## Screening crystals of four elements by formation energy

We looked for a crystal among 10 crystals of four elements whose formation energy is -0.683 eV/atom, within 0.070 eV/atom, calculating one candidate at a time using r2SCAN+D3(BJ) in the unnamed code. Previous calculations already provide the volume per atom for all candidates. They are collected in the table.

<table>
<tr><th>candidate</th><th>structure</th><th>volume per atom (Å³)</th></tr>
<tr><td>ScGaIn2O6</td><td>R3</td><td>11.57</td></tr>
<tr><td>GaInSeS</td><td>P-6m2</td><td>25.52</td></tr>
<tr><td>TiW3Te4S4</td><td>Pm</td><td>22.24</td></tr>
<tr><td>MgCdH4O4</td><td>C2/m</td><td>8.79</td></tr>
<tr><td>Na2La2Sn3O10</td><td>I4/mmm</td><td>13.88</td></tr>
<tr><td>Sr2SiGeN4</td><td>I-4</td><td>13.53</td></tr>
<tr><td>Sr2MgMoO6</td><td>I4/m</td><td>12.16</td></tr>
<tr><td>Al3Ga2InP6</td><td>P31m</td><td>20.95</td></tr>
<tr><td>GaInTeSe</td><td>P-6m2</td><td>30.08</td></tr>
<tr><td>AlB3PN3</td><td>Pmm2</td><td>11.42</td></tr>
</table>

Within crystals of four elements, the volume per atom and the formation energy have mostly risen together in earlier results: a larger volume per atom, a higher formation energy. That helps decide where to look. The first candidate is ScGaIn2O6, whose formation energy comes out at -2.405 eV/atom. Since the value is too low, the next candidate should have a larger volume per atom. That is GaInSeS, at 25.52 Å³, and it yields -0.718 eV/atom. That settles it. This crystal is the one looked for, after two runs in total.